Calculations with r2SCAN in the unnamed plane-wave code were used to find, among 8 crystals of space group P6_3mc, one whose band gap is 4.584 eV, within 0.100 eV. One candidate was calculated at a time. From earlier calculations, the following values of mean nearest-neighbour distance are available for the candidates:

| candidate | mean nearest-neighbour distance (Å) |
|---|---|
| YAgSn | 2.8875 |
| Y2AlN3 | 2.0696 |
| CaAlAsO | 2.0759 |
| ScAlAu | 2.6926 |
| HfTiSbP | 2.5820 |
| TiSiO4 | 1.6479 |
| Zn3PbTe4 | 2.7185 |
| Zn2CdTe3 | 2.6800 |

Earlier results for crystals of space group P6_3mc show that those with a larger mean nearest-neighbour distance mostly have a smaller band gap, and this was used to guide the choice of candidates.

The first calculation was done for Y2AlN3 and gave a band gap of 2.214 eV.

Too low, so the search moved to a smaller mean nearest-neighbour distance, choosing TiSiO4 at 1.6479 Å. It gave 4.575 eV.

This agrees with the target of 4.584 eV within the tolerance, and the search was concluded with this crystal. In total, two runs were made.